Dependence of the volume per atom of Al2In4Sb3As3 (P3m1) on strain along [11-20] under uniaxial stress

This search addresses the strain along [11-20] under uniaxial stress at which Al2In4Sb3As3 (P3m1) attains a volume per atom of 30.66 Å³ (tolerance 0.02 Å³), using UPET 0.3.1 at the PET-OMat-S level. Only the settings -1.6, -0.8, 0, +0.8 and +1.6 % were accessible to the calculations.

An initial run at -0.8 % yields 30.78 Å³. The value obtained so far was too high. Since stretching a crystal usually gives it more volume, the search was moved to -1.6 %, where 30.66 Å³ was obtained. The tolerance is therefore satisfied, and the search was completed after two runs.